### Searching crystals that contain selenium for a chosen maximum zone-centre phonon frequency without LO shift

Among 10 crystals that contain selenium, we look for a maximum zone-centre phonon frequency without LO shift of 421 cm⁻¹, within 9 cm⁻¹. Calculations with PET-OMat-S in UPET handle one candidate at a time.

Before any calculation, the mean atomic mass of every candidate is at hand:

```
candidate    structure  mean atomic mass (u)
Ge3Sn2Se4S          Cm                  80.3
ZnCd4Te4Se         R3m                 110.4
CdSnSeS           Pmm2                  85.5
Al2Cu2SeS3          C2                  44.5
NbAlSe2O2         Cmmm                  51.6
Cu6SeS5           P3m1                  51.7
Zn2HgSeS2         P3m1                  79.1
Mg5TeSe2S2       I-4m2                  47.1
GeSe2            I-42d                  76.9
Mg3Zn2Se2S3         Cm                  45.8
```

Among crystals that contain selenium, a higher mean atomic mass usually goes with a lower maximum zone-centre phonon frequency without LO shift. The search uses this as a guide. The first candidate is Ge3Sn2Se4S. Its maximum zone-centre phonon frequency without LO shift comes out at 227 cm⁻¹. The result falls short. We turn to a crystal with a lower mean atomic mass: Al2Cu2SeS3, at 44.5 u. Its result is 420 cm⁻¹. This crystal is the one the search was looking for.